In-plane stress of NaBr (rock salt) as a function of biaxial strain in the (111) plane

Search log for NaBr (rock salt): which biaxial strain in the (111) plane gives an in-plane stress of 0.23 GPa, with a tolerance of 0.05 GPa? Each point is a PBE calculation in Quantum ESPRESSO. We can run at -1.5, -0.75, +0.75 and +1.5 %, with nothing in between.

At −0.75 %, the first calculation returns −0.26 GPa. With the value too low and the fact that more stretching needs more tensile stress, +1.5 % is the next setting to run. It yields 0.50 GPa. A straight line through the last two runs reaches the target near +0.70 %. The nearest available setting is +0.75 %, which gives 0.26 GPa. That is within tolerance, so the search stops here.